We look for the pressure at which Zn2PbSbP (P4mm) has a change in volume per atom of -4.27 %. A result within 0.30 % of this counts as a match. All runs use MACE-MPA-0 in MACE 0.3.16. Before we look for an answer, keep in mind that calculations can only be run at a fixed set of settings, namely 1, 2, 3 and 4 GPa.

To start, we run the calculation at 3 GPa. It gives -5.84 %. So far the value is too low. To learn which way to move, we need a second point, and we take it at 1 GPa. The result is -2.25 %.

A linear estimate from the last two runs puts the target at about 2.1 GPa. The nearest setting we can use is 2 GPa, which gives -4.15 %. This is close enough to the target of -4.27 %, so the search ends after three runs.

The table below lists every run described above, in the order in which it was made.

| pressure (GPa) | change in volume (%) |
|---|---|
| 3 | -5.84 |
| 1 | -2.25 |
| 2 | -4.15 |